Finding the strain along [001] under uniaxial stress that gives Ta2O5 (Cmmm) the wanted minimum direct gap

Goal: find the strain along [001] under uniaxial stress at which the minimum direct gap of Ta2O5 (Cmmm) is 2.567 eV, give or take 0.020 eV. The calculations are done with LDA in SIESTA. Runs can only be done at the following settings: 0, +1.5, +3 and +4.5 %.

Our first run is at +4.5 %, with a result of 2.253 eV. The first run already used the setting at one end of the range, and the result came out too low. That leaves only the settings on one side, so the next run uses +3 %, which gives 2.410 eV.

A linear estimate from the last two runs gives about +1.5 %. The nearest setting we can use is +1.5 %, and it gives 2.561 eV. This falls inside the tolerance, so the search is finished.